# Selecting a crystal by its change in volume per atom from among point defects in crystals that contain oxygen

Which of the 15 point defects in crystals that contain oxygen reaches a change in volume per atom of 2.8 %, within 0.2 %? The candidates are calculated in turn with SevenNet-l3i5, using SevenNet.

The following table gives the distance to the site's neighbours of the candidates, as obtained in earlier calculations.

```
candidate	crystal structure	defect	mean distance to neighbours (Å)
YBiO4	I4_1/amd	Lu-doped, cell of 24 atoms	2.36
TiWBi2O8	C2	6.25% N	1.96
Bi2SO2	I4/mmm	N-doped, cell of 25 atoms	2.27
LuVO4	I4_1/a	6.25% Se	2.38
Mg2Zn3CdO6	Cm	16.7% Ga	1.90
HfGeSn2O8	Imm2	16.7% Bi	2.23
Sb2AsPO10	C2	Bi-doped, cell of 28 atoms	2.13
Sr2ZrRuO6	I4/m	16.7% F	2.24
Al2O3	R-3c	W-doped, cell of 40 atoms	2.12
Mg2GeSnO6	R3	B-doped, cell of 40 atoms	2.01
CdSnO3	R-3	S-doped, cell of 40 atoms	2.45
AlGaO3	R32	Cl-doped, cell of 40 atoms	2.25
BaTiFe2O6	R3	Sb-doped, cell of 40 atoms	2.04
Na2WO4	spinel	V-doped, cell of 28 atoms	1.75
Hf2SiSnO8	I-4m2	Sb-doped, cell of 48 atoms	1.89
```

Earlier results for point defects in crystals that contain oxygen show that those with a larger distance to the site's neighbours mostly have a larger change in volume per atom. This guides the choice of the next candidate.

The calculation for Sb-doped Hf2SiSnO8, the first candidate, yields 0.0 %. The result falls short of the target. The next candidate therefore has a larger distance to the site's neighbours: Bi-doped Sb2AsPO10 (2.13 Å), which gives 2.7 %. With this value the target of 2.8 % is met within the tolerance, and this crystal is taken as the one sought.